Finding the share of S replaced by P at which TaMoS4 (sheet) reaches a set density of states near the Fermi level

We look for the share of S replaced by P that brings the density of states near the Fermi level of TaMoS4 (sheet) to 0.465 states/eV per atom, within 0.007 states/eV per atom, calculating each setting with PBE in GPAW. The settings available for the runs are 0, 4.17, 6.25 and 12.5 %, and no others.

The first run, at 6.25 %, gives 0.487 states/eV per atom. Since the value is too high and one run cannot tell the direction, we also run at 4.17 %. The result is 0.461 states/eV per atom. This meets the target of 0.465 states/eV per atom within the tolerance. The search is complete. If exactly 0.465 states/eV per atom were needed, interpolation between the runs points to about 4.49 %.